The strain along [0001] under uniaxial stress required for the volume per atom of AlGa2N3 (P3m1) to reach 11.25 Å³, within a tolerance of 0.01 Å³, is located by a series of PBEsol runs in VASP 6.6.1. Only the settings 0, +0.8, +1.6 and +2.4 % were accessible to the calculations.

An initial run at 0 % yields 11.07 Å³. +1.6 % was tried next, because the value so far was too low and stretching a crystal usually gives it more volume. It gave 11.19 Å³.

From a straight line through the two most recent results, the target is expected at about +2.40 %. At +2.4 %, the nearest available setting, 11.25 Å³ is obtained. This result is within the tolerance, so the search was concluded.